**Crystals that contain oxygen: locating a target effective hole mass**

Among 11 crystals that contain oxygen, the one sought has an effective hole mass of 1.400 mₑ, allowing 0.060 mₑ. Its effective hole mass is obtained candidate by candidate with PBE in GPAW 26.7.0. Earlier calculations give the minimum direct gap of each candidate, as listed below.

| candidate | minimum direct gap (eV) |
|---|---|
| MgHfTa2O8 (C2) | 3.904 |
| BaZrHfSnO6 (R3m) | 3.318 |
| CeSeO (half-Heusler) | 0.976 |
| TaPb2BiO6 (Fm-3m) | 0.989 |
| HfCdO3 (R32) | 2.512 |
| Y6TaNbO14 (C2/m) | 3.084 |
| Si3CO8 (C2) | 5.814 |
| SiGe2SnO8 (P-1) | 1.454 |
| BaCaHf2O6 (P4mm) | 3.827 |
| TiGe2SnO6 (R3m) | 1.883 |
| Sc3TaO7 (Cmmm) | 2.717 |

In earlier results for crystals that contain oxygen, crystals whose minimum direct gap is larger mostly had a larger effective hole mass. The search follows this rule within the family.

A first calculation, for CeSeO, yields 1.246 mₑ.

Since the result falls short of the target, SiGe2SnO8 follows, its minimum direct gap being larger at 1.454 eV. The result is 1.406 mₑ.

Here the crystal that was looked for is found, and no further candidates are needed.